For Cd2PI (P3m1), the question is which thickness of a film with (11-20) faces gives a mean nearest-neighbour distance of 2.552 Å within 0.001 Å. Each run is a PBEsol calculation in GPAW 26.7.0. The entries for this crystal cover 4.3, 6.5, 8.7 and 10.9 Å and no other settings.

A first calculation at 8.7 Å yields 2.558 Å. The value is above the target. With one point the direction is unknown, so the next run is at 4.3 Å, giving 2.532 Å.

The target lies between the results at 4.3 Å and 8.7 Å, so 6.5 Å is next. It gives 2.552 Å. With this run the target of 2.552 Å is reached within the tolerance, after three runs in all.